## Crystals that contain chlorine screened for a given band gap

A band gap of 5.417 eV, within 0.200 eV, is looked for among 10 crystals that contain chlorine. Candidates are calculated singly with HSE06 in PySCF. The calculations were done on structures that had previously been relaxed with PBE. The candidates are listed with their known mean atomic mass.

```
candidate  structure  mean atomic mass (u)
RbCl       rock salt                    60
LaYCl6           P-6                    55
CsK3Cl4        Pm-3m                    49
K3BrCl2        P-6m2                    45
CsTlBrCl        P4mm                   113
LiCl        wurtzite                    21
CsClO4         F-43m                    39
Cs2PdCl4      P4/mmm                    73
RbClO4         F-43m                    31
CsPbI2Cl        Pmmm                   126
```

The candidates were chosen with the help of a trend seen in earlier results for crystals that contain chlorine: where the mean atomic mass is higher, the band gap is mostly smaller.

The search is started with CsTlBrCl. Its band gap is found to be 3.657 eV. Too low a value is found, so the search moves to a lower mean atomic mass. For Cs2PdCl4, with 73 u, 3.189 eV is obtained. For Cs2PdCl4, the value moved away from the target, contrary to the rule of thumb. The mean atomic mass is therefore not the only factor, and the search goes on. Since the value is too low, a lower mean atomic mass is looked for. LiCl (21 u) is chosen and gives 7.126 eV. Fitting a straight line to the last two results gives a mean atomic mass of about 44 u. So K3BrCl2 is next, at 45 u. Its result is 5.450 eV. With this, the sought crystal is found, and no further candidates were calculated.